Aim of this series: the biaxial strain in its plane giving NbCrTe4 (single layer) a film height of 3.52 Å within 0.01 Å, found from runs with PBE in VASP 6.6.1. Runs were possible only at 0, +1, +2 and +4 %.

Started at 0 %. Result: 3.59 Å.

The first run had used a setting at one end of the range, and its result was too high. Only settings on one side were left, so +1 % came next. It gave 3.55 Å.

The last two results, joined by a straight line, put the target near +1.7 %. The next run was at +2 %, the closest available, and gave 3.52 Å.

That met the target within the tolerance. The search was closed after three runs.